The question is which isotropic strain brings the volume per atom of Cu2ZnSnS4 (I-4) to 19.37 Å³, within 0.08 Å³. Calculations with PBEsol in the unnamed plane-wave code answer it. The available settings are -3, -2.25, -1.5, -0.75 and 0 %. No others can be run.

Run one is at -2.25 %. It gives 18.13 Å³. The value so far is too low. It is known that a stretched lattice has more volume per atom. This points to -1.5 %. The run there gave 18.55 Å³. The linear estimate from the last two runs is about -0.04 %. The closest setting on offer is 0 %. The result is 19.41 Å³. This is close enough to 19.37 Å³. The search is complete.